Biaxial strain in its plane and the film height of CdSnTeSe (single layer)

The task for CdSnTeSe (single layer) is to find the biaxial strain in its plane that brings its film height to 4.91 Å, within 0.01 Å, using PBEsol calculations in VASP 6.6.1. Only -1, 0, +1 and +2 % are available as settings for the runs.

Run 1, at 0 %, comes out at 5.05 Å. That is too high, and one run does not show which way to move, so a second run goes at +1 %. It gives 4.98 Å.

The target should fall at about +2.0 %, going by a straight line through the last two runs. +2 % is the nearest available choice and gives 4.91 Å. Close enough to 4.91 Å. Done after three runs.

For reference, here are the runs above in the sequence they were carried out.

```
strain (%)  height (Å)
0                 5.05
1                 4.98
2                 4.91
```